# Finding the biaxial strain in the (11-20) plane that gives Cs2ScCuCl6 (P-3m1) the wanted volume per atom

This search looks for the biaxial strain in the (11-20) plane that gives Cs2ScCuCl6 (P-3m1) a volume per atom of 26.462 Å³, within 0.030 Å³. All runs use PBEsol in GPAW. Only a fixed set of settings is available for runs, namely -1.5, -1, -0.5 and 0 %.

The first run, at 0 %, gives 26.824 Å³. Running -0.5 % next gives 26.652 Å³. The choice of side comes from the fact that stretching a crystal usually gives it more volume, and the value before it was too high. A linear estimate based on the last two runs lands at about -1.05 %. The run at the nearest setting, -1 %, gives 26.479 Å³. That lands within the tolerance, so we are done after three runs.